Target effective hole mass of Sn4TeSe3 (single layer): search over the biaxial strain in its plane

The aim is to find the biaxial strain in its plane at which the effective hole mass of Sn4TeSe3 (single layer) reaches 0.235 mₑ within 0.005 mₑ. Each run uses HSE12s in VASP 6.6.1. Structure relaxation had been done separately with HSE06. Only the settings 0, +0.75, +1.5 and +2.25 % are available for calculation.

A first calculation at 0 % gives 0.178 mₑ. At the starting setting, which lies at one end of the range, the value came out too low. All remaining candidates lie on one side of this setting. Of these, +0.75 % was run next. Its result is 0.204 mₑ. A linear estimate gives about +1.64 %. The nearest setting that can be used is +1.5 %. It gives 0.234 mₑ. The target is met within the tolerance. The search ends with this run.